Question: which of 13 crystals of space group P3m1 that contain iodine has a mean nearest-neighbour distance of 2.662 Å, within 0.020 Å? The mean nearest-neighbour distance is calculated for one candidate at a time with PBE+D3(BJ) in GPAW.

Listed below is the mean atomic mass of each candidate, known in advance.

```
candidate  mean atomic mass (u)
HfPI                     112.12
AgAuIBr                  127.91
Zn2PI                     72.16
In2PI                     96.88
CuSbPI                    85.80
MgCdPI                    73.65
AgHgIBr                  128.82
HgPb2I6                  152.93
AgSbI2Cl2                 92.39
AuSbI2Cl2                107.24
Al2GePbI2                 97.93
Cu2SbI                    93.94
Be2BiI                    88.48
```

As earlier results for crystals of space group P3m1 that contain iodine show, a higher mean atomic mass usually means a larger mean nearest-neighbour distance. Candidates are chosen with this in mind.

1. A first calculation for AgAuIBr returns 2.819 Å.
2. Too high. Moving to a lower mean atomic mass, the next candidate is AuSbI2Cl2 (107.24 u), which gives 2.878 Å.
3. AuSbI2Cl2 goes against the rule of thumb, showing that mean atomic mass does not fully determine the result. Further candidates follow. With the result too high, the search moves to CuSbPI, whose mean atomic mass is 85.80 u, a lower value. It yields 2.655 Å.

Since this crystal fits, the search stops after three runs.